We search for the strain along [010] under uniaxial stress that brings the transverse strain of FeP (Pnma) to 0.24 % ± 0.05 %. All runs use PBEsol in VASP 6.6.1. Only the settings -2, -1, +1 and +2 % can be used.

We start at +1 %. The result is -0.26 %. The last result is too low, and a crystal that is stretched in one direction usually shrinks across it. The next setting is -1 %. It yields 0.26 %. That is close enough to 0.24 %. No further runs are needed.